I want to find the pressure at which the volume per atom of ThB12 (Fm-3m) reaches 8.214 Å³, within 0.020 Å³, using PBEsol calculations in the unnamed code. Runs are possible at 0, 2.5, 5 and 10 GPa and at no other setting.

Starting at 0 GPa, I get 8.309 Å³. Result is too high. From physics, pressure lowers the volume per atom. Next I ran 5 GPa, and it gave 8.142 Å³. The last two runs, joined by a straight line, point to about 2.8 GPa. The closest I can take is 2.5 GPa, which gives 8.224 Å³. That matches 8.214 Å³ within tolerance. Done.

For the record, these are all the runs in the order they were made.

```
pressure (GPa)  volume per atom (Å³)
0                              8.309
5                              8.142
2.5                            8.224
```